Which shear strain between [110] and [001] puts the mean nearest-neighbour distance of ZnTe (zinc blende) at 2.603 Å, allowing 0.001 Å either way? Runs with bond-order in LAMMPS 22 Jul 2025 provide the answer. Runs were possible at a fixed set of values, namely 0, +1.12, +2.25 and +3.38 %.

The first run, at +3.38 %, gives 2.599 Å. Starting at one end of the range gave a value below the target. The search can now only go in one direction. It continues with +2.25 %. The result there is 2.603 Å. This meets the target closely enough, and the search ends.